We look for the biaxial strain in the (001) plane that brings the minimum optical phonon frequency of BPO4 (I-4) to 212.20 cm⁻¹, allowing a deviation of 0.90 cm⁻¹. Each run uses PBEsol in VASP. Only the settings 0, +0.75, +1.5 and +2.25 % are available for the runs, so the answer has to be one of these.

The search begins with a run at 0 %, which gives 222.95 cm⁻¹.

Next comes +1.5 %, which gives 214.67 cm⁻¹. It is chosen because the first run, made at the extreme setting, gave a value that was too high, so only settings on the opposite side are left to try.

A linear estimate based on the last two runs gives about +1.95 %. Running at the nearest setting, +2.25 %, yields 210.41 cm⁻¹.

The settings +1.5 % and +2.25 % are neighbours, and the target of 212.20 cm⁻¹ lies between their results, but neither result is within the tolerance. The closer of the two is +2.25 %, with 210.41 cm⁻¹. A straight line between the two results reaches the target at about +1.93 %.